### Biaxial strain in the (0001) plane as a means to set the minimum direct gap of Al2SbAs (R3m)

At which biaxial strain in the (0001) plane does the minimum direct gap of Al2SbAs (R3m) come to 0.49 eV, within 0.01 eV? This is answered with PBEsol in Elk. These calculations start from structures relaxed with LDA. Runs are available only at -1.5, -0.75, 0, +0.75 and +1.5 %.

Starting at +0.75 %, the value is 0.45 eV.

This is below the target. A second run, at 0 %, is needed to find the direction. It gives 0.49 eV. The result is close enough to the target. The search took two runs.